At what biaxial strain in the (010) plane does the density of CdSb (Pbca) come to 6.461 g/cm³, within 0.020 g/cm³? This is settled by calculations with VASP using PBE. In practice this question can only be addressed at -3, -2, -1 and 0 %, since these are the only settings at which runs are possible.

The opening run is made at 0 % and returns 6.426 g/cm³.
The result so far was too low, and since stretching a crystal usually lowers its density, the next run used −1 %, which gave 6.503 g/cm³.
The target of 6.461 g/cm³ falls between the results for −1 % and 0 %, two neighbouring settings, and since neither is within the tolerance, the search concluded without a match. The closest result is that of 0 %, at 6.426 g/cm³, while a straight line between the two points meets the target at about −0.5 %.